## Search over biaxial strain in its plane for a set band gap in Sb2TeSe2 (single layer)

For Sb2TeSe2 (single layer), the question is which biaxial strain in its plane gives a band gap of 0.77 eV, to within 0.02 eV. It is answered with PBEsol calculations in Quantum ESPRESSO. Calculations are restricted to -1.5, 0, +1.5 and +3 %, with no values in between.

The search starts at 0 %, which gives 0.68 eV. The value is too low. With only one run the direction is unknown, so a second run follows at +3 %, giving 0.40 eV. A linear estimate from the last two runs puts the target near -1.0 %. The closest setting available, -1.5 %, gives 0.78 eV. That meets the target of 0.77 eV within the tolerance, and the search stops after three runs.